For LuBi2ClO4 (P4/mmm), we look for the biaxial strain in the (001) plane at which the density equals 9.00 g/cm³ within a tolerance of 0.01 g/cm³. The answer is found by running PET-OMat-S+D3(BJ) calculations in UPET 0.3.1 at several settings. Because runs are possible only at -1.5, -1, -0.5 and 0 %, any setting outside this list lies beyond what the data set can address.

A first calculation at −1.5 % returns 9.06 g/cm³. The value so far was too high, and since stretching a crystal usually lowers its density, the search moved to −0.5 %, which gave 8.94 g/cm³.

According to a linear estimate based on the last two runs, the target is reached at about −1.00 %. The nearest available setting is −1 %, where the result is 9.00 g/cm³. As this lies within the tolerance of the target, the search ended at this point.

For reference, the following table gives each of these runs in the sequence in which they were performed.

```
strain (%)	density (g/cm³)
-1.5	9.06
-0.5	8.94
-1	9.00
```